Matching a set density within a group of crystals of space group R-3m

The search looks among 12 crystals of space group R-3m for one with a density of 6.7 g/cm³, within 0.3 g/cm³. Each candidate is calculated in turn with LDA in the unnamed plane-wave code.

The table lists the candidates with their known mean atomic mass.

| candidate | mean atomic mass (u) |
|---|---|
| Sn | 119 |
| MoS2 | 53 |
| O | 16 |
| NaHF2 | 15 |
| Ba2F | 98 |
| CaC2 | 21 |
| Mo2N | 69 |
| NaLiCl2 | 25 |
| In2Ni3S2 | 67 |
| Bi | 209 |
| As | 75 |
| NiO2 | 30 |

Earlier results for crystals of space group R-3m show that those with a higher mean atomic mass mostly have a higher density. This trend guided the choice of candidates. The search starts with NaLiCl2. The result is 2.4 g/cm³. This is too low. A crystal with a higher mean atomic mass is next. This is Ba2F, with a mean atomic mass of 98 u. It gives 5.1 g/cm³. The last two results define a straight line. It reaches the target near a mean atomic mass of 141 u. Sn, with 119 u, is closest. It yields 6.6 g/cm³. This is the crystal that was looked for. No further crystals were checked.